Starting from 11 crystals that contain aluminium, candidates were calculated one by one with PET-OMat-S in UPET to find one with a minimum optical phonon frequency of 120.4 cm⁻¹, within 4.0 cm⁻¹. For each candidate, the volume per atom from earlier calculations is given here.

```
candidate       structure  volume per atom (Å³)
Al2GaSb2As           Imm2                27.930
Al2NiS4              C2/m                16.748
Al2Ga3In3Sb8         P3m1                32.512
AlIn2BAs4            P3m1                24.057
ScAlIn2N4              Pm                14.264
Al3Cu              I4/mmm                15.080
TiAl4Ag2Mo         P4/mmm                15.972
AlB3P4              P-43m                13.985
BaAl2         cubic Laves                25.954
Al2Ga3Sb2P3           R3m                24.379
LaAlSi             I4_1md                22.932
```

Earlier results for crystals that contain aluminium showed that those with a larger volume per atom mostly had a lower minimum optical phonon frequency. This guided the choice of candidates. The search started from Al2NiS4, which gave 108.9 cm⁻¹. Since the value was too low, Al3Cu was calculated next, as its volume per atom of 15.080 Å³ was smaller. The result was 122.9 cm⁻¹. This crystal satisfied the target within the tolerance, and no further candidates were checked.